For GaN (wurtzite), we vary the share of N replaced by As until the transverse speed of sound matches 4.18 km/s within 0.07 km/s. All runs use PBEsol in VASP. The available settings are limited to 0, 16.7, 66.7, 83.3 and 100 %.

Our starting point is 100 %, with a result of 2.84 km/s. Because the first run already sits at the end of the available range and its result is too low, the search continues on the one remaining side with 66.7 %, which yields 3.10 km/s. Since the previous step falls short, we proceed in the same direction to 16.7 %, which yields 3.78 km/s. The last step went the right way but not far enough, so we continue to 0 %. This gives 4.20 km/s. The result meets the target of 4.18 km/s within the tolerance, so the search stops after four runs. Between the runs, exactly 4.18 km/s corresponds to roughly 0.8 %.